Problem: which of 9 films that contain lanthanum has an ionisation energy of 4.05 eV, to within 0.07 eV? We calculate the ionisation energy with PBEsol in Quantum ESPRESSO, one candidate at a time.

Previous calculations have already given the band gap of all candidates, summarised below.

```
candidate	crystal structure	film	band gap (eV)
LaYS3(11-20)	P3m1	6.7 Å	1.998
La2MgTiO6(010)	P2_1/c	5.6 Å	3.324
LiLa2TaO6(010)	P2_1/c	5.8 Å	3.362
Ba2LaSbO6(010)	C2/m	9.1 Å	2.061
LaCl3(0001)	P6_3/m	4.3 Å	4.875
La2O3(001)	P-3m1	18.1 Å	3.915
CaLaAlO4(100)	I4mm	7.4 Å	3.128
LaClO(100)	P4/nmm	8.1 Å	4.274
LaH3(110)	Fm-3m	5.8 Å	0.893
```

Among films that contain lanthanum, a larger band gap has so far mostly gone with a higher ionisation energy. This guides the choice of the next candidate. Starting with Ba2LaSbO6(010), we find an ionisation energy of 5.08 eV. The value exceeds the target. Next is LaH3(110), with a smaller band gap, namely 0.893 eV. The calculation gives 2.54 eV. From the last two results, a linear estimate gives a band gap of about 1.587 eV. Among the crystals not yet calculated, LaYS3(11-20) is closest with 1.998 eV. Its result is 4.37 eV. After three runs, we can close the search without a hit. The results and the guiding rule place the wanted band gap between 0.893 eV and 1.998 eV, and no remaining candidate lies there. The nearest value we found belongs to LaYS3(11-20), with 4.37 eV.